## Matching a desired change in volume per atom among point defects in crystals that contain arsenic

Calculations with PBEsol in GPAW, one candidate at a time, are used to find which of 14 point defects in crystals that contain arsenic has a change in volume per atom of 1.91 %, allowing 0.10 %.

The table below gathers the distance to the site's neighbours of each candidate, taken from earlier calculations.

| candidate | crystal structure | defect | mean distance to neighbours (Å) |
|---|---|---|---|
| NbAs2 | C2/m | 8.33% Si | 2.6348 |
| Ga5SbAs4 | R3m | Al-doped, cell of 30 atoms | 2.4794 |
| Al2InAs3 | C222 | P-doped, cell of 24 atoms | 2.4411 |
| Ga3AlAs4 | Cm | Ge-doped, cell of 32 atoms | 2.5014 |
| In5As2P3 | Cm | 11.1% Sn | 2.7206 |
| AlGa2In3As6 | P3m1 | Te-doped, cell of 36 atoms | 2.7889 |
| NbAs | I4_1md | 25% Zr | 2.6612 |
| Rb2Zn3GeAs4 | C222 | 12.5% S | 2.5124 |
| Ga3InAs4 | P3m1 | Sb-doped, cell of 48 atoms | 2.6188 |
| Al4AsP3 | Pm | 12.5% Zn | 2.3718 |
| Al3As2P | P3m1 | 8.33% Sn | 2.5994 |
| Al5GaAs6 | Pmm2 | S-doped, cell of 24 atoms | 2.4529 |
| In3As2P | P3m1 | Si-doped, cell of 24 atoms | 2.5647 |
| Ga2AsN | P3m1 | 12.5% Ge | 2.3899 |

In earlier calculations on point defects in crystals that contain arsenic, a larger distance to the site's neighbours has mostly been accompanied by a larger change in volume per atom, which gives the search a sensible direction. To start with, Ge-doped Ga3AlAs4 is calculated and gives 0.86 %. Since the value is below the target, the search moves to a crystal with a larger distance to the site's neighbours, namely Al3As2P with 8.33% Sn (2.5994 Å), which gives 1.59 %. A straight line through the last two results puts the target at a distance to the site's neighbours of about 2.6424 Å. Of the crystals left, NbAs2 with 8.33% Si comes closest with 2.6348 Å, and it gives -0.69 %. NbAs2 with 8.33% Si breaks the rule of thumb by moving away from the target, so more than the distance to the site's neighbours must be at work. The search continues nonetheless. Since the value is below the target, the search moves to a crystal with a larger distance to the site's neighbours, namely Te-doped AlGa2In3As6 (2.7889 Å), which gives 2.12 %. That is too high, so the next candidate should have a smaller distance to the site's neighbours: In5As2P3 with 11.1% Sn, with 2.7206 Å. It gives 1.91 %. That falls inside the tolerance, so this is the crystal the search set out to find.